## Picking a crystal by its degree of spin polarisation near the Fermi level: a look at crystals of space group F-43m that contain copper

Among 11 crystals of space group F-43m that contain copper, we calculate the degree of spin polarisation near the Fermi level of one candidate at a time with PBEsol in VASP 6.6.1, looking for one within 2.0 % of 8.1 %. From previous calculations, the candidates have these values of volume per atom:

```
candidate	volume per atom (Å³)
LaCeCu4	17.0
TiNbCu4	13.3
CoNi2Cu	10.7
CoCuAgMo	13.2
BaTiCuH6	12.0
TiCu4Mo	12.8
AlCoCuIr	12.2
CoNiCuSn	12.8
CoCuRePb	14.6
AlCoCuRu	12.1
Ni2CuAg	12.2
```

Past results for crystals of space group F-43m that contain copper point the way, since a larger volume per atom in these crystals has mostly come with a lower degree of spin polarisation near the Fermi level.

The search begins with BaTiCuH6, giving 86.8 %. The result is above the target, so we turn to a crystal with a larger volume per atom, namely LaCeCu4 (17.0 Å³), which gives 8.7 %. That settles it: this crystal is the one we were after.